The question is which of 12 point defects in crystals that contain platinum has a change in volume per atom of 1.813 %, within 0.200 %. We calculate the change in volume per atom one candidate at a time with PBE+D3(BJ) in VASP 6.6.1.

We already have the distance to the site's neighbours of every candidate from earlier calculations. The table sums it up.

| candidate | crystal structure | defect | mean distance to neighbours (Å) |
|---|---|---|---|
| Pt3Se4S2 | P-3m1 | Cl-doped, cell of 36 atoms | 2.5473 |
| PtSnSe3S | P3m1 | N-doped, cell of 24 atoms | 2.2008 |
| Pt5Te2Se3S5 | Cm | 10% Bi | 2.8475 |
| PtTe | R-3m | Li-doped, cell of 28 atoms | 2.6698 |
| Pt3SnSe2S6 | P3m1 | I-doped, cell of 36 atoms | 2.6841 |
| TiPt2Se4S2 | P3m1 | 6.25% As | 2.4999 |
| PtPBr | P3m1 | Se-doped, cell of 27 atoms | 2.5436 |
| Pt3Se5S | P3m1 | P-doped, cell of 36 atoms | 2.4363 |
| TiPtSnSe6 | P3m1 | As-doped, cell of 36 atoms | 2.6666 |
| Pt3Te2Se3S | P3m1 | Sb-doped, cell of 36 atoms | 2.6525 |
| ZrPtTeSe3 | P3m1 | S-doped, cell of 24 atoms | 2.3963 |
| Zr2Pt3Se7S3 | P3m1 | 14.3% As | 2.4827 |

For point defects in crystals that contain platinum, earlier results point to a trend: the distance to the site's neighbours and the change in volume per atom mostly rise together. So a larger distance to the site's neighbours suggests a larger change in volume per atom, and we pick accordingly.

First up is Cl-doped Pt3Se4S2, with a change in volume per atom of 0.543 %.

We fell short, so the next pick has a larger distance to the site's neighbours. That is Sb-doped Pt3Te2Se3S, with 2.6525 Å, giving 0.687 %.

The result is below target, so a larger distance to the site's neighbours is called for. Li-doped PtTe has 2.6698 Å and comes out at -0.268 %.

The result for Li-doped PtTe goes the opposite way from what the rule of thumb suggests. Clearly more than distance to the site's neighbours is at play here. We keep going. We fell short, so the next pick has a larger distance to the site's neighbours. That is Pt5Te2Se3S5 with 10% Bi, with 2.8475 Å, giving 5.398 %.

From the last two runs, a linear estimate suggests a distance to the site's neighbours near 2.7351 Å. I-doped Pt3SnSe2S6 is closest among the rest at 2.6841 Å, and it comes out at 1.697 %.

The search is done, since this crystal is the match. Total: five runs.